At which strain along [001] under uniaxial stress does ZrHfTiGeO8 (I-4) reach a volume per atom of 10.44 Å³, within 0.01 Å³? We answer this with PET-MAD-S 1.6 calculations in UPET. Runs can only be done at -1.5, -0.75, 0, +0.75 and +1.5 %.

First, at 0 %: 10.52 Å³. Next comes -0.75 %, chosen because stretching a crystal usually gives it more volume and the value so far is too high. This run gives 10.48 Å³. Linearly, the last two runs point to about -1.50 %. Running at -1.5 %, the nearest available, yields 10.44 Å³. The target of 10.44 Å³ is thus met within the tolerance after three runs.

For reference, all runs appear in the following table in order of execution.

```
strain (%)  volume per atom (Å³)
0                          10.52
-0.75                      10.48
-1.5                       10.44
```